Using SevenNet-0 in SevenNet 0.13.0, I searched for the share of Fe replaced by Co at which the distance to the site's neighbours of FeNi (C2) equals 2.5168 Å, within a tolerance of 0.0008 Å. The calculations can only be carried out at 0, 5.56, 8.33 and 16.67 %, so the answer is limited to these settings.

The first run, at 16.67 %, gave 2.5006 Å. 8.33 % was tried next, because the first run, made at the end of the range of settings, gave a value that was too low and left candidates on one side only. It gave 2.5009 Å. The direction was right, though the step was too small. A run further on, at 5.56 %, gave 2.5034 Å. That moved in the right direction but fell short, so the next run was further on, at 0 %, giving 2.5167 Å. With this result the target is met within the tolerance, after four runs.